## Identification of a crystal with a specified net spin moment per atom among crystals that contain copper

A crystal with a net spin moment per atom of 0.19 μB, within a tolerance of 0.03 μB, is sought among 11 crystals that contain copper. Calculations are performed one crystal at a time, with PBEsol in GPAW. The volume per atom of each candidate is known from earlier calculations and is listed below.

```
candidate           volume per atom (Å³)
CuSnO3 (C2/m)                      12.25
Ni3Cu (P-6m2)                      10.66
HfTiCu3 (P2_1/m)                   14.43
Ca2FeCuO4 (P4/mmm)                 11.60
CrCuSnS4 (Imma)                    18.31
FeCo2Cu (P4/mmm)                   10.93
Co4NiCu5 (Cm)                      10.95
RbKCuBr4 (I-4m2)                   36.59
CeCu2Ge2 (I4/mmm)                  16.91
Cu2SeSO8 (Amm2)                    11.50
CoCu (Pmm2)                        10.94
```

Among crystals that contain copper, a larger volume per atom has mostly been found together with a smaller net spin moment per atom in earlier results, and the search is guided accordingly.

The search begins with CrCuSnS4, giving 0.00 μB. As the last result is too low, HfTiCu3, with a smaller volume per atom (14.43 Å³), was calculated next and gave 0.05 μB. Being below the target, the result points to a smaller volume per atom. For CuSnO3 (volume per atom 12.25 Å³), the calculation gave 0.20 μB. This is within the tolerance of the target, so this crystal is the one sought, and the search was ended after three runs.